Problem: which of 11 crystals of space group P-6m2 has a density of states near the Fermi level of 1.24 states/eV per atom, within 0.05 states/eV per atom? I calculate the density of states near the Fermi level with optB86b-vdW in VASP, one candidate at a time. Before these calculations, I relaxed the crystal structures with PBE.

The mean atomic mass of each candidate is already known and listed below.

| candidate | mean atomic mass (u) |
|---|---|
| Li6SeC | 17 |
| TiCo4Ge | 59 |
| Co4GeSn | 71 |
| Li6CO | 9 |
| Cd3Ge3B2C2 | 60 |
| Co4SiGe | 56 |
| Zr7Nb2 | 92 |
| Co4PtGe | 84 |
| Ti7Nb2 | 58 |
| Li6CS | 11 |
| Hf7Nb2 | 159 |

Earlier results for crystals of space group P-6m2 show that those with a higher mean atomic mass mostly have a higher density of states near the Fermi level. I use this to choose the next candidate.

My first choice is Li6SeC, which gives 0.10 states/eV per atom. Since that falls short, I pick Zr7Nb2, with the higher mean atomic mass of 92 u. Its result is 1.21 states/eV per atom. That matches the target of 1.24 states/eV per atom within the tolerance, so I stop here.